## Matching a target formation energy within a set of crystals of space group Pbcm

The target is a formation energy of -0.768 eV/atom ± 0.080 eV/atom. Among 12 crystals of space group Pbcm, candidates are calculated one by one using PBE+U (VASP).

Earlier calculations give the volume per atom of each candidate:

```
candidate,volume per atom (Å³)
Eu3Rh2Si2,23.07
KVO3,16.97
NaYMnO4,12.22
KYCrO4,13.43
EuLuGa2,23.89
RbVO3,18.64
NaLuVO4,12.25
VTlO3,18.12
CsVO3,20.93
GdTiSb3,25.39
Eu2ErRh2Ge2,22.50
Gd3Ga2Rh2,21.82
```

Among crystals of space group Pbcm, previous calculations indicate that those with a larger volume per atom mostly have a higher formation energy, which is used to select the next candidate. The search starts with GdTiSb3: -0.674 eV/atom. This is above the target, so the next candidate has a smaller volume per atom: Eu3Rh2Si2, with a volume per atom of 23.07 Å³. It gives -0.638 eV/atom. The value for Eu3Rh2Si2 does not follow the expected dependence on volume per atom. The search proceeds with the remaining candidates. Since the result is too high, the next candidate has a smaller volume per atom. Eu2ErRh2Ge2, with 22.50 Å³, gives -0.733 eV/atom. This crystal meets the criterion. The search ends after three runs.